For BaReO3 (cubic perovskite), we search for the biaxial strain in the (111) plane that brings the volume per atom to 13.442 Å³. A result within 0.010 Å³ counts as a match. The method is PBE, and the program is CP2K 2026.2. Only the following settings are possible for the runs: 0, +0.5, +1 and +1.5 %.

At +1.5 %, the first run gives 13.513 Å³.

The result was too high, so the setting had to change. From physics, stretching a crystal usually gives it more volume. This points to +1 %, which gave 13.436 Å³.

This result is within the tolerance. The search took two runs in total.

To reach exactly 13.442 Å³, interpolation between the runs suggests a setting of about +1.039 %.